**The strain along [001] under uniaxial stress at which WMoAs2P2 (Cm) attains a given density**

The question is at which strain along [001] under uniaxial stress the density of WMoAs2P2 (Cm) reaches 8.764 g/cm³, within 0.006 g/cm³. Calculations with PBEsol in VASP provide the answer. Calculations are available only at -1, 0, +1 and +2 %, so the search is confined to these settings.

The first calculation, at 0 %, gives 8.721 g/cm³. Because stretching a crystal usually lowers its density, a result that is too low points to the side of the range where -1 % lies, and the run at that setting gave 8.763 g/cm³. This is close enough to the target of 8.764 g/cm³, and the search ended after two runs.